## Which of the crystals that contain hafnium has the wanted formation energy

Target: a formation energy of −1.47 eV/atom, within 0.10 eV/atom. The candidates are 13 crystals that contain hafnium. We run PBE calculations in CP2K 2026.2, one crystal after another. The table below gives the known mean atomic mass of each candidate.

```
candidate           mean atomic mass (u)
Zr2HfNbO8 (I-4)                       48
HfNbGe4 (F222)                        94
HfTi2PbS6 (P4/mmm)                    67
HfTaN2 (P-6)                          97
Hf3WSi5Ge3 (P2)                       90
Zr2HfNb2O10 (R-3m)                    47
ZrHfTiS6 (P3m1)                       57
BaSrZrHfO6 (F-43m)                    59
HfNiSi2Ge2 (C2)                       73
Hf2TiMoN4 (P4mm)                      70
HfSnO4 (P2_1/m)                       60
Hf2SiGe (Pmmm)                       114
HfTi2O6 (C2)                          41
```

Earlier results for crystals that contain hafnium show a trend. Those with a higher mean atomic mass mostly have a higher formation energy. We use this to guide the choice.

First up is HfNbGe4, with a formation energy of −0.38 eV/atom. This is too high. So we pick a crystal with a lower mean atomic mass: HfNiSi2Ge2, at 73 u. It gives −0.06 eV/atom. HfNiSi2Ge2 went the wrong way. The mean atomic mass alone does not decide the outcome. Since the value is too high, we look for a lower mean atomic mass. Zr2HfNb2O10 has 47 u. It gives −2.94 eV/atom. The last two results suggest, by a straight line, a mean atomic mass of about 60 u. Among those left, HfSnO4 is nearest with 60 u. It yields −2.45 eV/atom. Too low. We move to a higher mean atomic mass and try Hf2TiMoN4 (70 u). The result is −1.43 eV/atom. The result is close enough to the target. So this crystal is the one we wanted.